# Si5Ge6Pb (Cm): share of Ge replaced by C required for a target maximum zone-centre vibration frequency

For Si5Ge6Pb (Cm), the aim is a maximum zone-centre vibration frequency of 723.67 cm⁻¹, within 7.00 cm⁻¹, by adjusting the share of Ge replaced by C. Each run is calculated with PET-MAD-S 1.6 in UPET. Runs could be performed at 33.3, 50, 83.3 and 100 % and at no other settings.

The first run, at 83.3 %, gives 806.02 cm⁻¹. With the value too high and only one run so far, a second run at 100 % is needed. It yields 876.28 cm⁻¹. By a linear estimate from the last two runs, the target lies at about 64 %. The nearest setting, 50 %, yields 772.00 cm⁻¹. Drawn through the last two runs, a straight line meets the target at about 27 %. The next run is at 33.3 %, the nearest setting, and gives 728.48 cm⁻¹. The result meets the target of 723.67 cm⁻¹ within the tolerance, so the search stops here.